Task: find the pressure at which Li2NbBiSe6 (R-3) has a lattice parameter a of 6.229 Å (tolerance 0.010 Å). Calculations are run with PBEsol in CP2K 2026.2. Calculations can be carried out at 0, 1.5, 3 and 6 GPa and at no other settings.

The first run is made at 1.5 GPa. Result: 6.267 Å. Result so far: too high. It is known that pressure usually shortens the lattice parameters. Accordingly, 6 GPa was run next and gave 6.116 Å. The linear estimate is about 2.6 GPa. Nearest setting: 3 GPa. Result: 6.206 Å. The results for the neighbouring settings 1.5 GPa and 3 GPa enclose the target of 6.229 Å, but neither lies within the tolerance, so no suitable setting was found. The nearer of the two is 3 GPa, which gave 6.206 Å. Interpolating linearly, the target is reached at about 2.4 GPa.